**GaN (wurtzite): setting mean nearest-neighbour distance by share of N replaced by As**

Goal: find the share of N replaced by As at which the mean nearest-neighbour distance of GaN (wurtzite) reaches 2.45 Å, within 0.03 Å. Calculations with r2SCAN in the unnamed code. The available settings are 0, 33.3, 50, 83.3 and 100 %, and no others can be run.

At 33.3 % the result is 2.05 Å. Below target. One run does not show which way to go, so 50 % is tried next: 2.09 Å.

Continuing past the last setting, 83.3 % gives 2.24 Å. Still short of the target. Further on, at 100 %: 2.45 Å. The target is met within tolerance after four runs. No further runs.